Here the goal is a uniaxial stress of −2.5 GPa for TiSi (Cmmm), to within 0.2 GPa, by adjusting the strain along [100] under uniaxial stress. I did the calculations with PBE in the unnamed plane-wave code. Runs are only possible at -2, -1, +1 and +2 %, so I'll stick to those.

First I tried −1 %. That gives −1.1 GPa. The result so far is too high, and more stretching needs more tensile stress. That points to −2 %, and the run there gave −2.5 GPa. That is within the tolerance, so I stopped there.